Which of 13 crystals that contain scandium has a minimum direct gap of 2.469 eV, within 0.200 eV? We calculate the minimum direct gap with LDA in CP2K 2026.2, one candidate at a time.

We already have the mean atomic mass for all candidates. They are listed here.

```
candidate	structure	mean atomic mass (u)
Sc6InN7	Immm	34.47
ScIn3N4	Pm	55.68
ScAgI4	P2/m	110.07
YScB2O6	R-3	25.15
YScV2O8	I-4	30.31
MgScGaO4	Imma	29.00
Sc2AlN3	C2/m	26.49
Sc2CdS4	spinel	47.22
ScInN2	P3m1	46.95
CuScO2	P6_3/mmc	35.12
YScN2	P-4m2	40.47
Sc3GaO6	R3	30.06
ScInN2	R3m	46.95
```

In crystals that contain scandium, mean atomic mass and minimum direct gap mostly move in opposite directions: a higher mean atomic mass goes with a smaller minimum direct gap. Earlier results show this, and we use it here.

The first candidate is ScAgI4. Its minimum direct gap comes out at 0.643 eV. The result is below the target. Next: a crystal with a lower mean atomic mass, namely ScIn3N4 (55.68 u). Result: 0.800 eV. This is too low. So the next crystal should have a lower mean atomic mass. We take MgScGaO4, with mean atomic mass 29.00 u. It gives 3.352 eV. A straight line through the last two results reaches the target at a mean atomic mass near 38.23 u. The closest candidate still left is YScN2 (40.47 u), which gives 1.906 eV. A straight line through the last two results puts the target at a mean atomic mass of about 36.00 u. Of the remaining candidates, CuScO2 comes nearest (35.12 u). It gives 2.319 eV. This crystal meets the target of 2.469 eV. The search ends after five runs.